## Screening sheets that contain tin for a given band gap

Target: band gap = 2.66 eV ± 0.10 eV. Candidates: 13 sheets that contain tin. Method: PBE in Quantum ESPRESSO 7.5, one candidate per run. The table lists the mean nearest-neighbour distance of each candidate as obtained in earlier calculations.

```json
[
  {"candidate": "HfSnSe4", "mean nearest-neighbour distance (Å)": 2.7066},
  {"candidate": "CrMoSn2Te6", "mean nearest-neighbour distance (Å)": 2.8028},
  {"candidate": "CaSn3O4", "mean nearest-neighbour distance (Å)": 2.1913},
  {"candidate": "GeSn3O4", "mean nearest-neighbour distance (Å)": 2.1340},
  {"candidate": "VRhGeSnTe6", "mean nearest-neighbour distance (Å)": 2.6785},
  {"candidate": "HfSnS4", "mean nearest-neighbour distance (Å)": 2.5645},
  {"candidate": "HfSnTe4", "mean nearest-neighbour distance (Å)": 2.9122},
  {"candidate": "Sn3SeS5", "mean nearest-neighbour distance (Å)": 2.6102},
  {"candidate": "PtSnSe4", "mean nearest-neighbour distance (Å)": 2.5694},
  {"candidate": "Ti2WSn2Se10", "mean nearest-neighbour distance (Å)": 2.5772},
  {"candidate": "Ti2ReSn2Se10", "mean nearest-neighbour distance (Å)": 2.5794},
  {"candidate": "SnO2", "mean nearest-neighbour distance (Å)": 2.1208},
  {"candidate": "Zr2HfSnTe8", "mean nearest-neighbour distance (Å)": 2.9136}
]
```

Rule from earlier results, limited to sheets that contain tin: a larger mean nearest-neighbour distance mostly goes with a smaller band gap. This rule guides the choice.

Calculation begins with CaSn3O4, which gives 1.85 eV. The result falls short of the target. The next candidate has a smaller mean nearest-neighbour distance: SnO2 (2.1208 Å), giving 2.61 eV. This crystal is the one sought, and the search ends after two runs.